Finding the pressure that gives W2Mo5 (C2/m) a chosen density

This page records a search for the pressure at which the density of W2Mo5 (C2/m) comes to 12.7 g/cm³, with a tolerance of 0.1 g/cm³. All runs use r2SCAN in VASP. We can run calculations at 0, 2.5, 5 and 7.5 GPa and at no other settings.

The first run, at 7.5 GPa, gives 13.1 g/cm³.
The current value is too high. It is known that pressure raises the density, so 5 GPa is the sensible next step. The run at 5 GPa gives 13.0 g/cm³.
Since the last step fell short of the target while moving the right way, we continue to 2.5 GPa. The result is 12.9 g/cm³.
That was a move in the right direction, though not far enough, so we go on to 0 GPa, which gives 12.7 g/cm³.
The result lies within the tolerance, which ends the search after four runs.